In this example, the question is at which biaxial strain in the (10-10) plane the density of ZrMoN2 (P-6m2) reaches 8.25 g/cm³, within 0.01 g/cm³. To answer it, we run calculations with SevenNet-0 in SevenNet 0.13.0. In this tutorial, the only settings we can run are -2, -1, 0, +1 and +2 %.

The first calculation, at −1 %, gives 8.33 g/cm³. So far the value is too high. Since stretching a crystal usually lowers its density, the next setting should lie on the side this points to, so we try 0 %. It gives 8.27 g/cm³. Since the last step helped but did not go far enough, we continue to +2 %, which yields 8.15 g/cm³. Because the target sits between the values at 0 % and +2 %, the next setting is +1 %, which yields 8.21 g/cm³. Here no available setting hits the target. Between 0 % and +1 %, two neighbours, the results fall on either side of 8.25 g/cm³, and both miss the tolerance. The nearest result comes from 0 %: 8.27 g/cm³. A straight-line estimate puts the target at about +0.3 %.